# Adjusting thickness of a film with (0001) faces in Ga3Pt2 (P-3m1) until the mean nearest-neighbour distance matches the target

Using r2SCAN in the unnamed code, I vary the thickness of a film with (0001) faces until the mean nearest-neighbour distance of Ga3Pt2 (P-3m1) is 2.5552 Å to within 0.0020 Å. I can only run the calculations at 5.3, 10.5, 15.8 and 21 Å.

Starting at 5.3 Å, I get 2.5780 Å. My starting point was already at the end of the range, and the result there was too high. That leaves only one direction to go, so the next run was 15.8 Å, which gave 2.5487 Å. The target lies between the results at 5.3 Å and 15.8 Å, so I tried 10.5 Å, which lies between them. It gives 2.5561 Å. This is within tolerance, so the search ends after three runs.

I list every run so far below, in the order in which it was made.

| thickness (Å) | mean nearest-neighbour distance (Å) |
|---|---|
| 5.3 | 2.5780 |
| 15.8 | 2.5487 |
| 10.5 | 2.5561 |